### A set minimum direct gap sought among crystals that contain aluminium

Aim of this series: pick out, from 14 crystals that contain aluminium, a crystal with a minimum direct gap of 0.710 eV within 0.100 eV, calculating one candidate at a time with PBE+D3 in CP2K. The mean nearest-neighbour distance of each candidate was already known from earlier calculations:

| candidate | structure | mean nearest-neighbour distance (Å) |
|---|---|---|
| ZnAl2S4 | I-4 | 2.27 |
| Al2GaN3 | P3m1 | 1.90 |
| Al2Ga3Sb3As2 | Imm2 | 2.54 |
| AlBP2 | P3m1 | 2.09 |
| Al4As3P | R3m | 2.43 |
| AlGaIn2O6 | P-6m2 | 1.98 |
| AlInCu2S4 | I-4 | 2.31 |
| Al2InP2N | I-4m2 | 2.21 |
| AlGa2InO6 | Cm | 1.90 |
| AlGaIn2O6 | R3 | 1.98 |
| AlIn2AsP2 | I-4m2 | 2.50 |
| AlCuO2 | R-3m | 1.90 |
| Ba2Al2HgO6 | R-3m | 1.96 |
| AlIn2AsP2 | P3m1 | 2.49 |

Guide for the choice: in earlier results for crystals that contain aluminium, those with a larger mean nearest-neighbour distance mostly had a smaller minimum direct gap.

1. First candidate: Al4As3P. Its minimum direct gap came out as 2.048 eV.
2. Since the value was too high, the next candidate needed a larger mean nearest-neighbour distance. Al2Ga3Sb3As2, at 2.54 Å, was run and gave 0.195 eV.
3. Fitting a straight line to the last two results pointed to a mean nearest-neighbour distance of about 2.51 Å. Next was AlIn2AsP2 (I-4m2), with 2.50 Å, the nearest available. Result: 0.793 eV.

Its result lay within the tolerance, so this was the crystal looked for. The search ended after three runs.